**Screening films that contain platinum for a target density of states near the Fermi level**

The target is a density of states near the Fermi level of 1.322 states/eV per atom, within 0.040 states/eV per atom, among 11 films that contain platinum. We evaluate the candidates singly with r2SCAN in VASP 6.6.1. From earlier calculations, the mean nearest-neighbour distance of each candidate is known:

```
candidate	crystal structure	film	mean nearest-neighbour distance (Å)
PdPtSi(010)	Amm2	9.3 Å	2.43
CoPtSiGe(010)	Pmc2_1	12.1 Å	2.30
LaInPt(10-10)	P-62m	6.6 Å	2.88
Pt2SiGe(100)	Pmma	9.8 Å	2.44
Pt2Mo(001)	Immm	4.1 Å	2.76
YGaPt(10-10)	P-62m	18.9 Å	2.74
NiPtSi2(100)	Pmn2_1	5.2 Å	2.28
BaPtGe(001)	P2_13	6.7 Å	2.61
CoPtSi2(001)	P2_1	9.4 Å	2.33
PtRu(110)	P4/mmm	5.7 Å	2.66
Al3CuPt(11-20)	P3m1	4.2 Å	2.50
```

The choice follows a trend in earlier results for films that contain platinum: a larger mean nearest-neighbour distance usually comes with a higher density of states near the Fermi level.

For PdPtSi(010), the first candidate, we obtain a density of states near the Fermi level of 0.264 states/eV per atom.

The value falls short, so we move to Pt2Mo(001), with a larger mean nearest-neighbour distance of 2.76 Å. It returns 1.722 states/eV per atom.

A linear estimate from the last two results suggests a mean nearest-neighbour distance of about 2.67 Å. Among those left, PtRu(110) is closest with 2.66 Å. Its result is 1.308 states/eV per atom.

This crystal meets 1.322 states/eV per atom, and the search concludes.